For 12 films with (11-20) faces that contain sulfur, the aim was to find one with an ionisation energy of 5.82 eV, within 0.07 eV. The ionisation energy was obtained one candidate at a time, with PBE in VASP. From earlier calculations, the following values of mean nearest-neighbour distance are available for the candidates:

| candidate | crystal structure | film | mean nearest-neighbour distance (Å) |
|---|---|---|---|
| Pb3TeSeS(11-20) | P3m1 | 4.4 Å | 2.83 |
| NaNdS2(11-20) | R-3m | 4.1 Å | 2.66 |
| Zn2SeS(11-20) | P3m1 | 3.9 Å | 2.30 |
| SnPbSeS(11-20) | R3m | 8.5 Å | 2.72 |
| Zn5Se2S3(11-20) | R3m | 5.9 Å | 2.33 |
| Cd3SeS2(11-20) | P3m1 | 8.5 Å | 2.53 |
| InAgS2(11-20) | R-3m | 3.8 Å | 2.37 |
| Zn3Cd2S5(11-20) | R3m | 4.0 Å | 2.33 |
| Cd5SeS4(11-20) | R3m | 6.3 Å | 2.52 |
| SnPb2SeS2(11-20) | P3m1 | 6.4 Å | 2.66 |
| Pb2TeS(11-20) | R-3m | 8.9 Å | 2.84 |
| Cd2TeS(11-20) | R3m | 6.7 Å | 2.60 |

The candidates were chosen with the help of earlier results for films with (11-20) faces that contain sulfur, in which a larger mean nearest-neighbour distance mostly goes together with a lower ionisation energy. For SnPbSeS(11-20), the first candidate, the ionisation energy came out as 4.51 eV. Too low a result was obtained, and the next candidate, Zn5Se2S3(11-20), was picked for its smaller mean nearest-neighbour distance of 2.33 Å. Its result is 6.03 eV. By a linear estimate through the last two results, the target lies at a mean nearest-neighbour distance of about 2.38 Å. Among the remaining candidates, InAgS2(11-20) is closest, at 2.37 Å, and gave 6.42 eV. The rule of thumb did not hold for InAgS2(11-20): its result lies further from the target. So more than the mean nearest-neighbour distance counts, and further candidates were calculated. To bring the result down, Cd5SeS4(11-20) was taken next, as its mean nearest-neighbour distance of 2.52 Å is larger. It gave 5.84 eV. This agrees with the target of 5.82 eV within the tolerance, and the search was concluded with this crystal. In total, four runs were made.